The question here is which biaxial strain in the (0001) plane brings the band gap of MgCl2 (CdI2 type) to 4.955 eV, within 0.010 eV. We answer it with rVV10 calculations in the unnamed plane-wave code. Only 0, +0.5, +1 and +1.5 % are available as settings for the runs.

At 0 %, the first calculation comes out at 5.108 eV. The opening run sat at one end of the range of settings, and its value was too high. With only one direction left to explore, we move to +0.5 %, which produces 5.034 eV. The last two runs, joined by a straight line, reach the target at roughly +1.03 %. So the next run is at +1 %, the nearest setting available, giving 4.960 eV. That is close enough, and the search ends.